We search 13 films that contain aluminium for a density of states near the Fermi level of 0.47 states/eV per atom, within 0.04 states/eV per atom. Each candidate needs its own calculation. These use r2SCAN in VASP. For each candidate, the mean nearest-neighbour distance is already known from previous calculations. The table collects them.

| candidate | crystal structure | film | mean nearest-neighbour distance (Å) |
|---|---|---|---|
| NbAl3(100) | I4/mmm | 7.6 Å | 2.686 |
| Ti2AlCu(110) | Pmmm | 4.6 Å | 2.579 |
| Sc3Al(0001) | P6_3/mmc | 5.0 Å | 2.969 |
| YAl3Ni(010) | Pnma | 4.0 Å | 2.500 |
| AlRe2B2(110) | Cmmm | 11.7 Å | 2.092 |
| NbAlCo2(110) | P4/mmm | 7.8 Å | 2.479 |
| NbAlN2(11-20) | R-3m | 5.8 Å | 1.965 |
| NaAlGe(100) | P4/nmm | 6.2 Å | 2.728 |
| Al3NiPt(11-20) | P3m1 | 4.1 Å | 2.464 |
| AlB2(11-20) | P6/mmm | 9.0 Å | 1.911 |
| Al4CuRu(11-20) | R-3m | 6.1 Å | 2.455 |
| ZrAl3(100) | I4/mmm | 6.0 Å | 2.823 |
| AlGaNi2(110) | Heusler | 6.1 Å | 2.437 |

Earlier results for films that contain aluminium show a trend. Those with a larger mean nearest-neighbour distance mostly have a higher density of states near the Fermi level. We use this to choose the next candidate.

We start with Ti2AlCu(110). The result is 1.15 states/eV per atom.

The result is above the target. The next candidate should have a smaller mean nearest-neighbour distance. We take NbAlN2(11-20), whose mean nearest-neighbour distance is 1.965 Å. It gives 0.33 states/eV per atom.

A straight line through the last two results puts the target at a mean nearest-neighbour distance of about 2.070 Å. Of the remaining candidates, AlRe2B2(110) comes nearest, with 2.092 Å. It gives 0.44 states/eV per atom.

This crystal meets the tolerance. The search ends after three runs.